Finding the share of Se replaced by S that gives TiPtTeSe3 (single layer) its target mean nearest-neighbour distance

Goal: find the share of Se replaced by S at which the mean nearest-neighbour distance of TiPtTeSe3 (single layer) reaches 2.438 Å, within 0.005 Å. We run PET-MAD-S 1.6 calculations in UPET 0.3.1. The setup allows runs at 0, 33.3, 66.7 and 100 % and at no other settings.

Starting point 0 %. Result: 2.514 Å. The first run sits at an end of the available settings and comes out too high. That leaves settings on one side only. Next is 33.3 %, which gives 2.457 Å. We continue in the same direction, to 66.7 %, since the last step falls short. Result: 2.436 Å. The result falls within the tolerance, and the search ends. Interpolation between the runs gives about 63.5 % for exactly 2.438 Å.